Which biaxial strain in the (0001) plane gives MgSe (wurtzite) the wanted mean nearest-neighbour distance

The question was at which biaxial strain in the (0001) plane the mean nearest-neighbour distance of MgSe (wurtzite) reached 2.5768 Å, within 0.0020 Å. We answered it with PET-OMat-S+D3(BJ) calculations in UPET 0.3.1. The available settings were -2, -1, 0, +1 and +2 %. No others could be used.

We started at 0 %. The result was 2.5599 Å. So far the result was too low. It is known that stretching a crystal usually moves its atoms apart. That pointed to +1 % as the next setting. The run gave 2.5702 Å.

From the last two runs, a straight line gave about +1.6 %. We took +2 %, the closest available. It gave 2.5761 Å. This lay within the tolerance of the target, so we stopped.